RuCl2O (single layer): choosing the biaxial strain in its plane to obtain a given work function

Calculations with VASP, using PBE, are employed to determine the biaxial strain in its plane at which the work function of RuCl2O (single layer) equals 5.77 eV to within 0.01 eV. Calculations are, however, available only at -1, 0, +1 and +2 %, so the answer must be drawn from these settings alone.

We begin at +2 %, which gives 5.83 eV.
At the extreme setting tried first, the value came out too high. This leaves only the settings on one side of it, and of these +1 % is the next to be tried, yielding 5.77 eV.
This falls within the tolerance, and the search concludes after two runs.